This section searches for the share of Se replaced by S at which Pb2TeSe (Pmmm) has a density of 7.79 g/cm³, within 0.01 g/cm³. The runs use HSE06 in the unnamed code. The data set covers 0, 33.3, 66.7 and 100 % and no intermediate settings.

Starting at 66.7 % gives a value of 7.87 g/cm³. At this point the value is too high. To find out which way to go, a run at 100 % is added, and it gives 7.79 g/cm³. Since this lies within the tolerance of the target, no further runs are needed.